# Search among crystals that contain hafnium for a specified mean nearest-neighbour distance

Question: which of 9 crystals that contain hafnium has a mean nearest-neighbour distance of 2.21 Å, within 0.01 Å? The mean nearest-neighbour distance is calculated for one candidate at a time with MACE-MPA-0+D3(BJ) in MACE 0.3.16. Listed below is the mean atomic mass of each candidate, known in advance.

| candidate | structure | mean atomic mass (u) |
|---|---|---|
| HfTi2GeO8 | P2/m | 39.57 |
| LaHfNO2 | Pmma | 72.68 |
| Ba4Zr3HfO12 | Im-3m | 59.67 |
| Hf2SeS3 | P-3m1 | 88.69 |
| BaSrHf2O6 | R3m | 67.79 |
| HfSi3O8 | R3m | 32.56 |
| HfZnAl2N4 | Pm | 44.23 |
| Ba3Hf2TiO9 | P-3m1 | 64.06 |
| HfTiS4 | I4_1/amd | 59.10 |

Within crystals that contain hafnium, the mean atomic mass and the mean nearest-neighbour distance have tended to rise together: those with a higher mean atomic mass mostly have a larger mean nearest-neighbour distance. This informs the choice.

A first calculation for Hf2SeS3 returns 2.56 Å. With the result too high, the search moves to Ba3Hf2TiO9, whose mean atomic mass is 64.06 u, a lower value. It yields 2.21 Å. That matches the target of 2.21 Å, and the search ends after two runs.